**Minimum direct gap among crystals of space group P-4m2 that contain sulfur**

We search 10 crystals of space group P-4m2 that contain sulfur for a minimum direct gap of 2.43 eV, within 0.10 eV, calculating one candidate at a time with GLLB-SC in GPAW 26.7.0. Before these calculations, all structures had been relaxed with PBEsol. For all candidates, the mean atomic mass is known in advance:

```
candidate	mean atomic mass (u)
ZrHfS4	66.3
ZnHgS2	82.5
Zn2SeS	60.4
CdZnS2	60.5
Cd2SeS	84.0
MgHgS2	72.3
Mg2SeS	39.9
ZnCd2HgS4	77.4
ZnBeS2	34.6
BeHgS2	68.4
```

Since earlier results for crystals of space group P-4m2 that contain sulfur mostly pair a higher mean atomic mass with a smaller minimum direct gap, the candidates are chosen accordingly. The first candidate is Cd2SeS, with a minimum direct gap of 1.81 eV. Below the target, the search moves to a lower mean atomic mass and takes ZnCd2HgS4 (77.4 u). This gives 1.78 eV. Against the rule of thumb, the value for ZnCd2HgS4 departs from the target. The mean atomic mass is therefore only a partial guide, and the search continues. Being below the target, this calls for a lower mean atomic mass. MgHgS2, at 72.3 u, gives 2.44 eV. This crystal satisfies the tolerance and is the one looked for, and the search concludes after three runs.